## The lattice parameter b of InPd2Ge (C222) as a function of pressure

At what pressure does InPd2Ge (C222) attain a lattice parameter b of 8.519 Å, to within 0.004 Å? Calculations with r2SCAN in VASP 6.6.1 are used to answer this. Calculations are available only at the following settings: 0, 2.5, 5, 7.5 and 10 GPa.

Starting at 0 GPa, one obtains 8.589 Å. The result up to this point is too high. Given that pressure usually shortens the lattice parameters, the setting 5 GPa is examined next. It gives 8.557 Å. According to a linear estimate based on the last two runs, the target should be met at about 10.9 GPa. At 10 GPa, the nearest setting that can be used, the result is 8.519 Å. The result lies within the tolerance, so the search is concluded.